We search 10 crystals with the wurtzite structure for one with a minimum direct gap of 2.548 eV, within 0.070 eV, and calculate the minimum direct gap with PBE0@PBE in GPAW for one candidate at a time. These calculations start from structures that we relax beforehand with LDA. For every candidate, the mean atomic mass is known in advance. The table lists it.

```
candidate,mean atomic mass (u)
InP,72.90
GaN,41.87
ZnO,40.69
BP,20.89
GaP,50.35
ZnSe,72.18
ZnS,48.72
SnC,65.36
ZnTe,96.49
AlP,28.98
```

Earlier results for crystals with the wurtzite structure show that those with a higher mean atomic mass mostly have a smaller minimum direct gap, and this guides the choice. For AlP, the first candidate, we get 3.945 eV. To bring the value down, we take InP, a crystal with a higher mean atomic mass of 72.90 u. The result is 2.262 eV. A linear estimate from the last two results suggests a mean atomic mass of roughly 65.44 u. The closest remaining candidate is SnC, with 65.36 u, whose calculation yielded 2.527 eV. This is the crystal in question, and the search ends after three runs.